This entry looks for the pressure at which CaS (rock salt) has a maximum zone-centre phonon frequency without LO shift of 242 cm⁻¹, within 1 cm⁻¹. The runs use PBEsol in Quantum ESPRESSO. Runs are available only at 0, 0.5, 1 and 1.5 GPa.

At 0 GPa, the first result is 231 cm⁻¹. An extreme setting was tried first. The value it gave was too low. Only one direction is left open. With 1 GPa, the value is 239 cm⁻¹. The last two points, joined by a straight line, meet the target at about 1.38 GPa. The closest setting on offer is 1.5 GPa. There the value is 242 cm⁻¹. The result meets the target within the tolerance. No further runs are needed.